Target: strain normal to the plane of Al4GaAs4P (R3m) equal to -0.5 %, tolerance 0.1 %. Variable: biaxial strain in the (0001) plane. Method: PET-OMat-S+D3(BJ). Program: UPET. Runs are available only at the following settings: -2, -1, +1 and +2 %.

The first run is made at -1 % and gives 0.5 %. Because a crystal that is stretched in a plane usually gets thinner across it, and the value obtained so far is too high, the search moves to +2 %. This run gives -1.0 %. A straight line through the last two runs reaches the target at about +1.0 %. The nearest available setting is +1 %, which gives -0.5 %. This meets the target within the tolerance, which concludes the search.

Each run described above appears below, ordered by time of execution.

```
strain (%)	normal strain (%)
-1	0.5
2	-1.0
1	-0.5
```